Suppose we need an electronic permittivity of 3.692, within 0.100, and have 12 crystals that contain silicon to choose from. Using r2SCAN in the unnamed plane-wave code, we calculate the electronic permittivity of one candidate after another. The table below lists the minimum direct gap of every candidate, taken from earlier calculations.

```
candidate	structure	minimum direct gap (eV)
SiS2	C222_1	3.10
SnSiO4	Cmmm	3.02
HfSi4C5	I-4	2.27
ZnGa2SiN4	I-42m	3.01
MgCu2SiSe3S	Cm	1.46
SiO2	Pa-3	5.37
K2SiF6	Fm-3m	8.60
Mg2SiSnN4	I-4	2.96
Lu2Si2O7	P2_1/m	5.83
Si7GeC8	Pm	2.41
CaCu2SiSeS3	Cm	2.09
Si3N4	P6_3/m	5.20
```

Earlier results show a rule for crystals that contain silicon: if the minimum direct gap is larger, the electronic permittivity is mostly lower. The choice follows this rule.

Candidate one is K2SiF6, and its electronic permittivity is 1.863.

The result is below the target, so we move to a smaller minimum direct gap. The crystal Lu2Si2O7, at 5.83 eV, gives 3.165.

Fitting a straight line to the last two points suggests a minimum direct gap of about 4.71 eV. The candidate closest to that is Si3N4 (5.20 eV): 4.005.

The last two results give a linear estimate of about 5.43 eV for the minimum direct gap. Of the remaining crystals, SiO2, at 5.37 eV, is nearest, and it gives 3.736.

That is close enough to the target of 3.692, so this crystal is the answer.